## Finding a crystal with a wanted density among crystals of space group Fm-3m that contain oxygen

The aim is to find, among 14 crystals of space group Fm-3m that contain oxygen, a crystal whose density is 7.30 g/cm³ within 0.10 g/cm³. Each candidate is calculated in turn with PET-OMat-S+D3(BJ) in UPET. Each candidate comes with a known mean atomic mass:

| candidate | mean atomic mass (u) |
|---|---|
| SrCaTi2O6 | 32 |
| BaTi2PbO6 | 54 |
| Sr2MgWO6 | 48 |
| Sr2CdWO6 | 57 |
| BaSrTi2O6 | 42 |
| Sr2NiWO6 | 51 |
| Ba2BiSbO6 | 70 |
| Ba2ZrTiO6 | 51 |
| Ba2HfTiO6 | 60 |
| BaSrHf2O6 | 68 |
| Sr2NbGaO6 | 43 |
| Sr6GeO8 | 48 |
| Ca6GeO8 | 29 |
| Ba2YNbO6 | 55 |

The choice rests on earlier results for crystals of space group Fm-3m that contain oxygen, in which a higher mean atomic mass mostly comes with a higher density. The search starts with BaTi2PbO6, which gives 7.09 g/cm³. The value falls short, so the next candidate has a higher mean atomic mass: Sr2CdWO6 (57 u), giving 6.61 g/cm³. Against expectation, the value for Sr2CdWO6 moves off target. Other factors besides mean atomic mass play a part, and the search goes on. Since the value is too low, Ba2HfTiO6 follows, with its higher mean atomic mass of 60 u. The result is 7.24 g/cm³. Its result matches the target of 7.30 g/cm³ within the tolerance, and the search stops after three runs.